This entry determines, by PBEsol calculations in VASP, the share of Si replaced by Ge at which Mg2Si (antifluorite) attains a linear thermal expansion coefficient at 300 K of 14.36 ×10⁻⁶/K within 0.05 ×10⁻⁶/K. The available settings are limited to 0, 25, 50 and 75 %. No other settings can be run.

The run at 50 % comes first and gives 14.64 ×10⁻⁶/K. This lies too high, but from one point I cannot tell which way the setting should move. A second run at 25 % gives 14.33 ×10⁻⁶/K. This meets the target of 14.36 ×10⁻⁶/K within the tolerance, so no further run is needed. Interpolation between the runs puts exactly 14.36 ×10⁻⁶/K at about 27.4 %.